# What strain along [11-20] under uniaxial stress brings SiGeSn (P3m1) to the wanted volume per atom

Problem: find the strain along [11-20] under uniaxial stress for which the volume per atom of SiGeSn (P3m1) is 25.44 Å³, within 0.02 Å³. Method: calculations with r2SCAN, carried out in the unnamed code. Only the settings -3, -2, -1 and 0 % are available for the runs, so the answer has to be one of these.

We start at -1 %. The result is 25.60 Å³. The value so far is too high. Since stretching a crystal usually gives it more volume, the next setting to try is -2 %, which gives 25.45 Å³. This is within the tolerance of the target, so the search ends here.